## Which of the crystals that contain lutetium has the wanted effective hole mass

Among 10 crystals that contain lutetium, a crystal with an effective hole mass of 1.605 mₑ, within 0.030 mₑ, is sought. Each effective hole mass comes from a WC calculation in SIESTA, done one candidate after another. Each candidate's minimum direct gap, known from earlier calculations, is given in the following table.

```
candidate   structure  minimum direct gap (eV)
K2LiLuCl6        R-3m                     4.98
LuYO3          I4/mcm                     1.93
LuScO3           P3m1                     3.94
NaLuTi2O6        Amm2                     2.79
Cs2LiLuCl6       R-3m                     5.13
LuBSe3           R-3c                     1.94
LaLuO3         I4/mcm                     2.26
Rb2LiLuCl6       R-3m                     5.07
LaLuO3           P3m1                     4.30
Lu2ScAlO6        C2/m                     3.80
```

Among crystals that contain lutetium, a larger minimum direct gap has mostly gone with a larger effective hole mass in earlier results. The search uses this as a guide. The search begins with Rb2LiLuCl6, which gives 1.652 mₑ. Too high. Next comes K2LiLuCl6, whose minimum direct gap is smaller at 4.98 eV, and it gives 1.614 mₑ. This matches the target of 1.605 mₑ within the tolerance, and after two runs the crystal sought has been found.